## Tuning the density of NbMoSeS3 (P3m1) by biaxial strain in the (0001) plane

At what biaxial strain in the (0001) plane is the density of NbMoSeS3 (P3m1) equal to 5.22 g/cm³, within 0.02 g/cm³? PBE+D3(BJ) calculations in VASP 6.6.1 give the answer. Calculations can be done at 0, +1.2, +2.4 and +3.6 % and at no other setting.

First run: 0 %, result 5.43 g/cm³. So far the result is too high. Because stretching a crystal usually lowers its density, the search moves to +2.4 %, which gives 5.22 g/cm³. Close enough to the target. Search finished after two runs.